Which of these 11 crystals that contain praseodymium has a volume per atom of 15.81 Å³, within 0.40 Å³? The volume per atom is calculated for one candidate at a time with PBE in VASP. For guidance, here is the known mean atomic mass of each candidate.

```
candidate,structure,mean atomic mass (u)
Pr2Cr17B3,R-3m,54.46
PrCrC2,P4_1,54.23
PrMnAl2Sn2,Cmcm,81.21
PrCr9Cd2,R-3m,69.47
PrFe4Sb12,Im-3,107.38
PrCoP4,Pbam,53.96
PrTbZnNi2,C2/m,96.52
PrFe4Si2,Pnma,60.07
Pr2Ho2Co2As5,P-3m1,100.38
Pr2VCrO6,P4/mmm,48.08
PrCo4B,P6/mmm,64.58
```

Earlier results for crystals that contain praseodymium show that those with a higher mean atomic mass mostly have a larger volume per atom. We use this to choose the next candidate.

Candidate one is Pr2Ho2Co2As5, which gives 22.24 Å³. Since the result is too high, we turn to PrCr9Cd2, which has a lower mean atomic mass (69.47 u). It gives 14.88 Å³. That is below the target. A crystal with a higher mean atomic mass should help, so PrMnAl2Sn2 (81.21 u) is next, giving 22.02 Å³. After three runs, nothing fits. Judging from the results and the search rule, the mean atomic mass we need should lie between 69.47 u and 81.21 u, and no candidate left to try has a value there. Nearest was PrCr9Cd2, with 14.88 Å³.